# The biaxial strain in its plane at which WMo3Se7S (single layer) reaches a given minimum direct gap

The runs below search for the biaxial strain in its plane that gives WMo3Se7S (single layer) a minimum direct gap of 1.897 eV, allowing 0.020 eV either way. They were done with HSE06@PBE in GPAW. The crystal structures had been relaxed with r2SCAN before these calculations were made. Calculations exist at -2, -1, 0, +1 and +2 %. Settings in between were not run.

A first run is made at 0 %. It gives 1.996 eV. Since the value is too high and the direction is not yet known, a second run is made at +1 %. The result is 1.896 eV. Since this falls within the tolerance, the search is complete. For exactly 1.897 eV, interpolation between the runs gives a setting of about +0.99 %.